For Cd2Pt (antifluorite), the aim is a volume per atom of 21.41 Å³, within 0.06 Å³. The share of Pt replaced by Cu is varied, and each setting is calculated with HSE06 in the unnamed plane-wave code. Calculations are available only at 0, 25, 50, 75 and 100 %.

At 25 %, the first calculation gives 21.73 Å³. The result lies above the target. A single run gives no direction, so the next run is at 50 %. This yields 21.43 Å³. This lies within the tolerance of the target, and the search ends.